For HfWO4 (Pc), the biaxial strain in the (010) plane is sought that yields a strain normal to the plane of -0.766 %, with a tolerance of 0.100 %. Answers are obtained from PBE calculations carried out with VASP. The available runs are restricted to settings of -1.6, -0.8, +0.8 and +1.6 %.

A first calculation is made at -1.6 %, giving 1.529 %. The current value is too high. As a crystal that is stretched in a plane usually gets thinner across it, the appropriate next setting is -0.8 %, for which the calculation returned 0.753 %. A linear estimate from the last two runs gives about +0.77 %. The nearest setting that can be used is +0.8 %, yielding -0.730 %. This falls within the tolerance, and the search is accordingly concluded.